AlGa4SbAs4 (Cm): lattice parameter b as controlled by share of As replaced by P

Target: a lattice parameter b of 4.098 Å ± 0.004 Å for AlGa4SbAs4 (Cm). The setting varied is share of As replaced by P, and each run is a GFN1-xTB calculation in tblite. The available settings are limited to 0, 25, 50 and 75 %.

The search begins at 25 %, which yields 4.087 Å.

Being too low, the first result leaves the direction open. A second run at 0 % returns 4.107 Å. Neither 0 % nor 25 % gives a result within the tolerance, although 4.098 Å lies between them. Of the two, 0 % is nearer, with 4.107 Å. A linear estimate between the two results puts the target at about 11 %.